# Finding a crystal with the required minimum direct gap among crystals of space group R3m

Find which of 8 crystals of space group R3m has a minimum direct gap within 0.20 eV of 4.01 eV. Each candidate is calculated in turn, using G0W0@PBEsol in VASP. The geometries used here come from relaxations with PBE.

The table gives the known mean atomic mass of each candidate.

| candidate | mean atomic mass (u) |
|---|---|
| BaTiO3 | 46.6 |
| AlBiO3 | 56.8 |
| Hf2NiPtSn2 | 141.4 |
| Si3Sn | 50.7 |
| KLaTeS | 84.4 |
| Al2O3 | 20.4 |
| LiAlO2 | 16.5 |
| Zr2Co2BiSb | 105.2 |

In earlier results for crystals of space group R3m, the mean atomic mass and minimum direct gap mostly move in opposite directions, a higher mean atomic mass going with a smaller minimum direct gap. This shapes the choice. Candidate 1 is Al2O3, with a minimum direct gap of 6.38 eV. The value is too high. Moving to a higher mean atomic mass, AlBiO3 (56.8 u) gives 3.94 eV. The result agrees with the target of 4.01 eV within the tolerance, so this is the crystal sought.